## Crystals of space group P3m1 screened for a given effective hole mass

Among 13 crystals of space group P3m1, we looked for a crystal with an effective hole mass of 0.24 mₑ, within 0.04 mₑ. Each candidate was calculated separately with GLLB-SC in GPAW. All structures used here had first been relaxed with PBE. We started from the minimum direct gap of the candidates, which earlier calculations had already provided, as given below.

| candidate | minimum direct gap (eV) |
|---|---|
| Zn6Te2Se3S | 0.8 |
| YScGaN3 | 3.3 |
| ZnBeCdTe3 | 1.8 |
| Zn2Hg3PbS6 | 1.1 |
| YAl3Ga2N6 | 3.7 |
| GaInN2 | 0.9 |
| Al5GaN6 | 5.2 |
| AlGaInP3 | 1.8 |
| Si4SnC5 | 3.1 |
| YAl5N6 | 4.7 |
| MgZn5O6 | 2.6 |
| Al7GaN8 | 5.3 |
| MgZn2Hg3S6 | 1.2 |

The choice of the next candidate followed earlier results for crystals of space group P3m1, in which a larger minimum direct gap was mostly accompanied by a larger effective hole mass. We started with Al5GaN6, which gave 0.81 mₑ. With the result too high, we chose MgZn5O6, whose minimum direct gap of 2.6 eV was smaller. Its calculation gave 0.91 mₑ. With MgZn5O6, the result moved away from the target although the rule of thumb suggested otherwise, so the minimum direct gap was not the only factor at work. The search continued. Since the value was too high, the next candidate had a smaller minimum direct gap. This was Zn6Te2Se3S, with a minimum direct gap of 0.8 eV, and it gave 0.27 mₑ. This was the crystal we had been looking for, and the search ended there.